Among 10 crystals that contain silicon, which one has a density of 3.43 g/cm³ (within 0.20 g/cm³)? We compute candidates singly with PBE in VASP.

The table below lists the known mean atomic mass of each candidate.

| candidate | structure | mean atomic mass (u) |
|---|---|---|
| Hf2VMoSi4 | Pmmm | 77.0 |
| SiGe2PbO8 | P2 | 42.4 |
| Hf3SiO8 | Immm | 57.6 |
| ZrSiGe2S8 | Immm | 43.4 |
| Si4GePb | P3m1 | 65.4 |
| Si4Ge5C3 | Cm | 42.6 |
| TiNiSi4 | F222 | 36.5 |
| W3MoSi7Ge | Amm2 | 76.4 |
| ZrHf2SiO8 | I-4m2 | 50.4 |
| Si4GeC3 | P3m1 | 27.6 |

We let earlier results guide the choice: for crystals that contain silicon, the density is mostly higher where the mean atomic mass is higher. A first calculation for W3MoSi7Ge yields 9.14 g/cm³. The value lies above the target, so the next candidate has a lower mean atomic mass: Si4GeC3 at 27.6 u, giving 3.38 g/cm³. This meets the target 3.43 g/cm³, so this crystal is the one we look for. The search ends after two runs.